Finding the pressure that gives GaCuCl4 (Cmmm) a chosen mean nearest-neighbour distance

At what pressure does the mean nearest-neighbour distance of GaCuCl4 (Cmmm) come to 2.3284 Å, give or take 0.0030 Å? This search answers the question with PBEsol calculations run in Quantum ESPRESSO 7.5. Runs are available at 0, 2, 4, 6 and 8 GPa and at no other settings.

A first calculation at 0 GPa returns 2.3745 Å. The value obtained so far is too high. Since pressure usually brings the atoms closer together, the next run uses 2 GPa, which gives 2.3595 Å.

Drawing a straight line through the last two points puts the target near 6.1 GPa. We run the closest available setting, 6 GPa, and obtain 2.3286 Å. The result is close enough to the target of 2.3284 Å, and no further runs are needed.

Below is a summary of all runs described in this section, in the order in which they were carried out.

```
pressure (GPa),mean nearest-neighbour distance (Å)
0,2.3745
2,2.3595
6,2.3286
```